Dependence of the volume per atom of Cu3N (ReO3 type) on the strain along [001] under uniaxial stress

To find the strain along [001] under uniaxial stress for which the volume per atom of Cu3N (ReO3 type) is 13.93 Å³ (within 0.01 Å³), I ran a series of PET-OMat-S calculations in UPET 0.3.1. Only -1, -0.5, 0, +0.5 and +1 % can be used as settings.

A first run at 0 % results in 13.84 Å³. The value so far is too low. Since stretching a crystal usually gives it more volume, I moved to +1 %, which gave 13.93 Å³. This is within the tolerance of the target, so I stopped the search here.